Target: a band gap of 14.098 eV for LiF (rock salt), within 0.007 eV. The setting varied is strain along [001] under uniaxial stress, and each run uses G0W0@LDA in ABINIT. Before the calculations, the structures were relaxed using PBEsol. The available settings are limited to -0.8, 0, +0.8 and +1.6 %.

Starting at 0 % gives 14.078 eV. The value is too low. With only one run the direction is unknown, so a second run follows at −0.8 %, giving 14.103 eV.

That meets the target of 14.098 eV within the tolerance, and the search stops after two runs. By interpolation between the runs, the setting for exactly 14.098 eV is about −0.640 %.